At which biaxial strain in the (10-10) plane does the volume per atom of FeAg (R-3m) reach 14.87 Å³, within 0.02 Å³? Calculations with EAM in LAMMPS can answer this. Runs were possible at a fixed set of settings only. These were -0.8, 0, +0.8 and +1.6 %.

We start at 0 %. The result is 14.92 Å³.

The current value is too high. Here the physics helps, since stretching a crystal usually gives it more volume. The next setting is therefore -0.8 %. It gives 14.80 Å³. So the search stops here. The results for -0.8 % and 0 %, which are neighbours, enclose 14.87 Å³. Still, neither is within the tolerance. The closer result belongs to 0 %: 14.92 Å³. A straight line between the two would meet the target at about -0.33 %.